Calculations with PBEsol in Quantum ESPRESSO 7.5 were used to determine the biaxial strain in the (110) plane for which GaP (zinc blende) reaches a longitudinal speed of sound of 6.147 km/s, within 0.006 km/s. Calculations are available only at -0.5, 0, +0.5 and +1 %, so the answer is limited to these settings.

The first run, at 0 %, gives 6.104 km/s. As the result is too low and the direction is not yet known, a second run at +0.5 % followed, giving 6.065 km/s. The last two runs, joined by a straight line, suggest roughly -0.55 %, and the nearest setting we could use, -0.5 %, yields 6.144 km/s. With this the target of 6.147 km/s is met within the tolerance, and the search is complete.

A complete list of these runs, in the order in which they were made, is given in the table that follows.

| strain (%) | longitudinal speed of sound (km/s) |
|---|---|
| 0 | 6.104 |
| 0.5 | 6.065 |
| -0.5 | 6.144 |